### Control of the work function of YSb (rock salt) by thickness of a film with (001) faces

Using PySCF with PBE, we search for the thickness of a film with (001) faces that brings the work function of YSb (rock salt) to 4.31 eV within 0.01 eV. The calculations use structures previously relaxed with PBEsol. Calculations are available only at 9.2, 12.2, 15.3 and 18.4 Å.

A first calculation at 12.2 Å yields 4.27 eV. This is too low, and one run does not show the direction, so a second run follows at 18.4 Å. It gives 4.34 eV. With the target enclosed by 12.2 Å and 18.4 Å, the next run is at 15.3 Å. The result is 4.31 eV. This meets the target of 4.31 eV within tolerance, ending the search after three runs.